# Finding the strain along [100] under uniaxial stress that gives V2MoO8 (Cmm2) a chosen minimum direct gap

At what strain along [100] under uniaxial stress does the minimum direct gap of V2MoO8 (Cmm2) reach 1.148 eV, within 0.006 eV? Calculations with PBEsol+U in SIESTA 5.4.2 answer this. Only a limited set of settings is available. It consists of -1.5, -0.75, 0, +0.75 and +1.5 %.

We start at 0 %. The result is 1.204 eV.

That is too high. One run does not show which way to go. So a second run follows at -1.5 %. It gives 1.276 eV.

A straight line through the last two runs reaches the target near +1.17 %. The closest available setting is +1.5 %. It gives 1.149 eV.

It meets the tolerance. In total the search took three runs.